Calculations in LAMMPS with EAM are used here. They should find the pressure at which Ti2AlCu (Cmmm) reaches a lattice parameter a of 5.6800 Å, within 0.0050 Å. We may pick from 0, 2, 4 and 6 GPa. No other setting can be run.

At 0 GPa, the first run gives 5.7215 Å. We know that pressure usually shortens the lattice parameters. The current value is too high. This points to 2 GPa as the next setting. The result is 5.6934 Å. Right direction, too short a step. We go on to 4 GPa and get 5.6705 Å. No setting meets the tolerance. The target of 5.6800 Å lies between the results for 2 GPa and 4 GPa, which are neighbours. Neither is close enough. The closest is 4 GPa, with 5.6705 Å. A straight line between the two results reaches the target at about 3.2 GPa.